### Mean nearest-neighbour distance of TiMo3N4 (P2/m) as a function of biaxial strain in the (001) plane

For TiMo3N4 (P2/m), which biaxial strain in the (001) plane gives a mean nearest-neighbour distance of 2.165 Å? Within 0.001 Å is close enough. Calculations with SevenNet-l3i5 in SevenNet will tell. Calculations can be run at -0.8, 0, +0.8 and +1.6 %, and at no other setting.

To begin, we take -0.8 %. This yields 2.158 Å. The current value is too low. It is known that stretching a crystal usually moves its atoms apart. This points towards 0 %, which gives 2.165 Å. The target is met, so the search finishes.